Question: what thickness of a film with (11-20) faces gives ZnHgSe2 (R3m) a minimum direct gap of 1.42 eV, within 0.04 eV? Runs at several settings with r2SCAN in VASP answer it. The calculations are limited to 4.1, 6.2, 8.3 and 10.4 Å, and no other settings are possible.

Starting at 4.1 Å, the value comes out as 1.98 eV. First run: extreme setting, value too high. Only the settings on one side remain, so 6.2 Å comes next. Result: 1.50 eV.

The change went the right way, so we go on to 8.3 Å. The result is 1.41 eV. That is close enough to the target 1.42 eV, and the search ends after three runs.

The runs made so far are gathered in the following table, in order.

| thickness (Å) | minimum direct gap (eV) |
|---|---|
| 4.1 | 1.98 |
| 6.2 | 1.50 |
| 8.3 | 1.41 |